Target: a uniaxial stress of -1.63 GPa for Ba3ZrTi2O9 (Pmm2), within 0.30 GPa. Variable: strain along [001] under uniaxial stress. Method: PET-OMAD-S in UPET 0.3.1. Runs are available only at -2, -1, +1 and +2 %.

At +1 % the result is 1.35 GPa. The last result was too high. Given that more stretching needs more tensile stress, -2 % is chosen next. It yields -3.37 GPa.

From a straight line through the two latest results, the target is expected near -0.9 %. At -1 %, the nearest setting available, the result is -1.58 GPa. This meets the target of -1.63 GPa within tolerance, so no further runs are needed.